TiCrAlC (P3m1): uniaxial stress as controlled by strain along [0001] under uniaxial stress

Target: a uniaxial stress of -2.441 GPa ± 0.500 GPa for TiCrAlC (P3m1). The setting varied is strain along [0001] under uniaxial stress, and each run is a SevenNet-0 calculation in SevenNet. The available settings are limited to -3, -1.5, +1.5 and +3 %.

A first calculation at -3 % returns -5.152 GPa. The value so far is too low. Since more stretching needs more tensile stress, the next run used +1.5 %, which gave 2.624 GPa. A straight line through the last two runs reaches the target at about -1.4 %. The nearest available setting is -1.5 %, which gives -2.681 GPa. As this is close enough to the target of -2.441 GPa, no further runs were needed.